This search looks for the biaxial strain in the (0001) plane at which the band gap of ZrHfSeS3 (P3m1) equals 0.72 eV, with a tolerance of 0.02 eV. The calculations are done with PBE in ABINIT 10.8.3. Prior to the calculations, each structure was relaxed using PBE+D3(BJ). The accessible settings are limited to 0, +1.2, +2.4 and +3.6 %.

Starting at 0 %, the calculation returns 0.40 eV. A value too low at the extreme setting leaves settings on one side only. Of these, +2.4 % comes next. Its result is 0.73 eV. This meets the tolerance. The search is complete.